Calculations with r2SCAN in VASP 6.6.1 were used to find at which pressure the density of SiC (P6_3mc) came to 3.305 g/cm³, within 0.006 g/cm³. No runs were possible at settings other than 0, 2.5, 5, 7.5 and 10 GPa.

A first run was made at 7.5 GPa, giving 3.326 g/cm³. At this point the result was too high. It is known that pressure raises the density, so the search moved to 2.5 GPa. This gave 3.260 g/cm³. The straight line through the two latest points met the target at about 5.9 GPa. At 5 GPa, the nearest available setting, the result was 3.294 g/cm³. Since 5 GPa and 7.5 GPa are neighbouring settings and their results enclosed 3.305 g/cm³, no further runs were possible. Neither was within the tolerance. The closest value, 3.294 g/cm³, came from 5 GPa, and a straight line between the two results reached the target at about 5.9 GPa.

The table below gives the full list of runs described above, ordered as they were made.

```
pressure (GPa),density (g/cm³)
7.5,3.326
2.5,3.260
5,3.294
```